The task is to find the pressure at which ZrTa7C8 (P2/m) has a density of 13.77 g/cm³, within 0.02 g/cm³. Each trial is a PBEsol calculation in GPAW. Runs are available at 0, 2.5, 5 and 7.5 GPa only, so the answer must be sought among these settings.

The first run, at 0 GPa, gives 13.53 g/cm³. Our value is too low at this stage. Since pressure raises the density, the next setting to try is 5 GPa, and it gives 13.73 g/cm³. The direction was correct but the distance too small, so 7.5 GPa comes next, giving 13.83 g/cm³. The search therefore ends without a setting that satisfies the tolerance. Settings 5 GPa and 7.5 GPa are neighbours and their results bracket 13.77 g/cm³, yet both miss it by too much. The best we can offer is 5 GPa, with 13.73 g/cm³, and a linear estimate puts the target at about 6.0 GPa.